Using PBE in SIESTA, runs on Si2GeSn (Cm) are made at several values of biaxial strain in the (001) plane until the in-plane stress comes to -1.21 GPa, within 0.20 GPa. It should be recorded that runs were possible at -1, -0.5, +0.5 and +1 % and at no other settings.

The initial run at +1 % returned 1.46 GPa. Since the value so far is too high and more stretching needs more tensile stress, the search continued with -0.5 %. This run gave -0.75 GPa. A linear estimate from the last two results places the target near -0.81 %. The run at -1 %, the closest setting available, gave -1.54 GPa. The target of -1.21 GPa is bracketed by the results for -1 % and -0.5 %, which are neighbours among the available settings. Both miss the tolerance, so no setting is accepted. The result for -1 % is the closest, at -1.54 GPa. By linear interpolation the target would be reached at about -0.79 %.